# Search over biaxial strain in the (0001) plane for a chosen in-plane stress of Ni3TeO6 (R3)

Target: an in-plane stress of -3.0 GPa for Ni3TeO6 (R3), within 0.6 GPa. Setting varied: biaxial strain in the (0001) plane. Each run is calculated with PBEsol in VASP 6.6.1. The workflow accepts -2, -1, +1 and +2 % as settings and no others.

At +1 %, the first run yields 2.9 GPa.

The result is too high, and because more stretching needs more tensile stress, the search moves to -1 %. This run gives -3.0 GPa.

The result matches the target -3.0 GPa within the tolerance, so no further runs are needed.